Screening crystals that contain vanadium for a target net spin moment per atom

The goal was to identify which of 13 crystals that contain vanadium has a net spin moment per atom of 0.269 μB to within 0.010 μB. For this purpose, the net spin moment per atom was calculated with WC in SIESTA, one candidate after another. Structural relaxation had been carried out separately with PBE+D3(BJ) before the properties were computed. Values of the density of states near the Fermi level for all candidates are available from earlier calculations and are listed below.

| candidate | structure | DOS within 0.2 eV of the Fermi level (states/eV per atom) |
|---|---|---|
| V2SbAsS6 | Cm | 0.532 |
| V2AsPS6 | Cm | 0.514 |
| VPtSe4 | P2/m | 0.529 |
| VSnS4 | P-6m2 | 0.503 |
| ZrVSe2S2 | P-3m1 | 0.426 |
| VPtSe2S2 | P-3m1 | 0.488 |
| VPtTe4 | P2/m | 0.636 |
| VWS4 | P-6m2 | 0.380 |
| HfVSe2S2 | P-3m1 | 0.383 |
| HfVS4 | P-6m2 | 0.337 |
| VMoS4 | P-6m2 | 0.391 |
| VSnSe2S2 | P-3m1 | 0.574 |
| VPtS4 | P2/m | 0.431 |

Among crystals that contain vanadium, earlier results indicate that a higher density of states near the Fermi level is mostly accompanied by a larger net spin moment per atom. This relation was used to select the next candidate.

1. For the first candidate, VSnSe2S2, we obtain a net spin moment per atom of 0.188 μB.
2. This is below the target, so we turned to a crystal with a higher density of states near the Fermi level, namely VPtTe4 (0.636 states/eV per atom), which gives 0.275 μB.

Its value matches the target of 0.269 μB within the tolerance, so this is the crystal that was sought.